Calculations with PBE0@PBE in GPAW were used to locate the thickness of a film with (10-10) faces at which the band gap of ZnO (wurtzite) came to 3.33 eV, within 0.03 eV. The geometries were taken from an earlier relaxation with PBE. Only the settings 5.7, 8.5, 11.4 and 14.2 Å were available for the calculations.

The search began at 5.7 Å, which gave 3.70 eV. An extreme setting was used first, and its result was too high. This left settings on one side only. Of these, 11.4 Å was calculated next, with a result of 3.21 eV.

The target lay between the results at 5.7 Å and 11.4 Å, so the next run was made at 8.5 Å, between them. It gave 3.35 eV. The result was accordingly accepted as matching the target of 3.33 eV, and the search was stopped.

The following table records every run described above, in chronological order.

```
thickness (Å)  band gap (eV)
5.7                     3.70
11.4                    3.21
8.5                     3.35
```